Finding the strain along [0001] under uniaxial stress at which TaNb2C3 (R32) reaches a target maximum zone-centre phonon frequency without LO shift

At which strain along [0001] under uniaxial stress does the maximum zone-centre phonon frequency without LO shift of TaNb2C3 (R32) reach 548 cm⁻¹, within 2 cm⁻¹? This question is answered by calculations with PBEsol in the unnamed plane-wave code. Only the settings -1.5, 0, +1.5 and +3 % can be used in the calculations.

Starting at +3 %, the value comes out as 503 cm⁻¹. An extreme setting was tried first. Its result falls short of the target, which leaves settings on one side only. Next: +1.5 %, with 511 cm⁻¹. The result approached the target but did not reach it. The next run, at −1.5 %, gives 548 cm⁻¹. With this value the target of 548 cm⁻¹ is met within the tolerance, and the search is finished.